The question here is which of 11 point defects in crystals that contain tin has a maximum gap near the Fermi level of 1.8 eV, within 0.1 eV. The maximum gap near the Fermi level is calculated one candidate at a time with GFN1-xTB in tblite 0.8.0. The distance to the site's neighbours of each candidate is already known from earlier calculations and is listed in the table below.

| candidate | crystal structure | defect | mean distance to neighbours (Å) |
|---|---|---|---|
| Si8GeSn | R3m | Bi-doped, cell of 40 atoms | 2.66 |
| Si3Ge6Sn | Cm | P-doped, cell of 30 atoms | 2.43 |
| Si11Sn | Cm | As-doped, cell of 36 atoms | 2.57 |
| Si5SnN8 | Pm | 12.5% O | 1.68 |
| Si4Ge5Sn | Imm2 | P-doped, cell of 30 atoms | 2.40 |
| Si5Ge6Sn | C2 | Sb-doped, cell of 48 atoms | 2.67 |
| Si7SnC8 | R3m | 4.17% B | 2.01 |
| Si3SnC4 | R3m | In-doped, cell of 32 atoms | 2.17 |
| Si4SnC5 | R3m | 5% N | 1.95 |
| Si7Ge8Sn | Cm | Al-doped, cell of 32 atoms | 2.49 |
| Si5SnC6 | R3 | 5% Sb | 2.24 |

Earlier results for point defects in crystals that contain tin show that those with a larger distance to the site's neighbours mostly have a lower value of the maximum gap near the Fermi level. This was used to guide the choice of candidates.

Starting with Sb-doped Si5Ge6Sn, the maximum gap near the Fermi level comes out as 0.3 eV.

The result lies below the target, so Si4SnC5 with 5% N is tried next, as its distance to the site's neighbours is smaller (1.95 Å). It gives 1.8 eV.

The result is within the tolerance, which means this crystal is the answer, found after two runs.